### Matching a target surface energy within a set of films that contain magnesium

This search asks which of 15 films that contain magnesium reaches a surface energy of 1.24 J/m², within 0.04 J/m². The surface energy is computed for a single candidate at each step, with r2SCAN in VASP. Earlier work has given us the mean nearest-neighbour distance for all candidates, shown in the following table.

| candidate | crystal structure | film | mean nearest-neighbour distance (Å) |
|---|---|---|---|
| Mg4Ni3(001) | C2/m | 10.7 Å | 2.462 |
| MgZn2O3(010) | Imm2 | 4.8 Å | 1.883 |
| MgCdSeS(11-20) | P3m1 | 6.2 Å | 2.467 |
| Mg3Zn2CdTe6(10-10) | P31m | 13.4 Å | 2.679 |
| MgCuSb(110) | half-Heusler | 4.4 Å | 2.546 |
| MgHgSe2(11-20) | R3m | 8.6 Å | 2.552 |
| MgSb2O6(100) | P4_2/mnm | 7.1 Å | 1.947 |
| MgSiO3(0001) | R-3 | 9.1 Å | 1.804 |
| KMgNiIO6(11-20) | P312 | 10.4 Å | 1.953 |
| MgZnSe2(110) | I-42d | 6.2 Å | 2.426 |
| MgZn2Te3(11-20) | P3m1 | 8.7 Å | 2.630 |
| MgTe2(110) | Pa-3 | 5.0 Å | 2.786 |
| MgPb3S4(10-10) | R-3m | 5.8 Å | 2.585 |
| MgGaIn2(110) | I-4m2 | 8.8 Å | 3.054 |
| MgS(001) | rock salt | 10.4 Å | 2.550 |

Among films that contain magnesium, a larger mean nearest-neighbour distance has mostly gone with a lower surface energy in earlier results, which helps us decide what to try. The search begins with Mg3Zn2CdTe6(10-10), which gives 0.30 J/m². Since the result is below the target, we pick a crystal with a smaller mean nearest-neighbour distance, namely MgSiO3(0001) (1.804 Å). It gives 1.25 J/m². With this result within the tolerance, we have found our crystal after two runs in total.